The target is a density of states near the Fermi level of 0.51 states/eV per atom for TiSi (Pnma), within 0.01 states/eV per atom. I varied the share of Ti replaced by Sc and calculated each setting with PBE in Quantum ESPRESSO. At the moment the only settings I can compute are 0, 6.25, 12.5 and 25 %.

At 6.25 %, the first result is 0.44 states/eV per atom. That is too low. One run doesn't show which way to go, so I made a second one at 25 %. It gives 0.51 states/eV per atom. That result meets the target within the tolerance. No further runs are needed.